The biaxial strain in its plane at which the band gap of ZrSeS (single layer) reaches 1.630 eV, within 0.020 eV, is determined from HSE06@PBE calculations performed with GPAW 26.7.0. The geometries used here were obtained from an earlier relaxation with PBEsol. Only the settings -1.6, -0.8, 0, +0.8 and +1.6 % were accessible to the calculations.

An initial run at 0 % yields 1.519 eV. As this value lies below the target and the direction of change is not yet known, a second run is performed at +1.6 %, giving 1.750 eV.

Linear estimation based on the last two runs gives a setting of about +0.77 %. The run at +0.8 %, the closest available, results in 1.637 eV. With this value, the target of 1.630 eV is reached within the tolerance after three runs, and the search was stopped.